### Search over the biaxial strain in the (001) plane for a target density of Nb4CN2 (I4/mmm)

We searched for the biaxial strain in the (001) plane that brought the density of Nb4CN2 (I4/mmm) to 8.122 g/cm³, within 0.020 g/cm³, using PET-OMAD-S calculations performed with UPET. The grid of settings comprised -1.5, -0.75, 0, +0.75 and +1.5 % only.

The initial setting was +1.5 %, giving 8.038 g/cm³. The run so far had given a value that was too low. The next setting, 0 %, was taken on the side indicated because stretching a crystal usually lowers its density. It yielded 8.199 g/cm³. From the last two points, a linear estimate put the target at roughly +0.72 %. The closest setting, +0.75 %, was used next and gave 8.119 g/cm³. This lay close enough to the target of 8.122 g/cm³, and the search stopped after three runs.